The exercise asked at which biaxial strain in the (0001) plane the in-plane stress of GaP (wurtzite) reached 2.95 GPa, within 0.30 GPa. Calculations with PBEsol in the unnamed plane-wave code were used to answer it. The available settings were -1.5, -0.75, +0.75 and +1.5 %, and no calculations were made between or beyond them.

At +0.75 %, the first calculation gave 1.47 GPa. Given a value that was too low, and given that more stretching needs more tensile stress, the search moved to +1.5 %. The calculation returned 2.85 GPa. With the result inside the tolerance around the target of 2.95 GPa, the search finished after two runs.